### Finding a target effective hole mass among crystals that contain nitrogen

Using PBE in VASP 6.6.1, we calculate the effective hole mass of 10 crystals that contain nitrogen one at a time until one reaches 0.697 mₑ, within 0.040 mₑ. The next table collects the band gap for each candidate, as found in earlier calculations.

| candidate | structure | band gap (eV) |
|---|---|---|
| YAlN2 | R-3m | 0.723 |
| Mg3ZnSi2Ge2N8 | P1 | 2.950 |
| Sc2AlGaN4 | C2/m | 1.142 |
| Nb3Al3N8 | Pm | 1.711 |
| ZrHfSi2N4O2 | P1 | 2.949 |
| ZnGeN2 | R-3m | 0.680 |
| Sc2InBN4 | I-4m2 | 0.684 |
| YSc4Al2N7 | C2/m | 0.419 |
| Sc3AlInN5 | Cm | 0.935 |
| Al3BN4 | P3m1 | 4.196 |

Among crystals that contain nitrogen, a larger band gap mostly goes with a larger effective hole mass, according to earlier results. This guides our next pick.

We start with YSc4Al2N7, whose effective hole mass comes out at 0.393 mₑ.

The result falls short, so we pick Sc2AlGaN4, whose band gap is larger at 1.142 eV. We obtain 0.571 mₑ.

Linear estimate: a band gap of about 1.654 eV. Among the remaining crystals, Nb3Al3N8 (1.711 eV) comes nearest, and its result is 1.514 mₑ.

With a target of 0.697 mₑ, the results and the search rule bound the band gap below by 1.142 eV and above by 1.711 eV. No untried candidate lies within these bounds, so the search stops after three runs without a result. The closest result is that of Sc2AlGaN4, 0.571 mₑ.